**Finding the pressure that gives AlSb (zinc blende) a chosen mean nearest-neighbour distance**

Target: a mean nearest-neighbour distance of 2.6893 Å ± 0.0020 Å for AlSb (zinc blende). Setting varied: pressure. Method: PBE+SOC, run in VASP 6.6.1. The accessible settings are limited to 0, 0.5, 1 and 2 GPa.

A first run at 0 GPa yields 2.6991 Å. 1 GPa is chosen next, because the value is too high and pressure usually brings the atoms closer together. It gives 2.6817 Å. The last two runs give a linear estimate of about 0.56 GPa. At 0.5 GPa, the nearest available setting, the result is 2.6902 Å. That is within the tolerance. The search stops here, after three runs.